This section follows a search for the strain along [0001] under uniaxial stress that brings the band gap of In6WO12 (R-3) to 1.89 eV, with a tolerance of 0.01 eV, based on PBEsol runs in VASP. Runs are available at 0, +1.2, +2.4 and +3.6 % and at no other settings, which means the setting in question can only be one of these.

At 0 %, the first value obtained is 2.01 eV. The first run sat at one end of the available settings, and its value came out too high. That left settings on one side only, so the search moved to +1.2 %, which gave 1.95 eV. Drawing a straight line through the two most recent points puts the target at roughly +2.4 %, and the run at +2.4 %, the nearest available setting, yields 1.89 eV. That is close enough to 1.89 eV to fall within the tolerance, and no further runs were needed.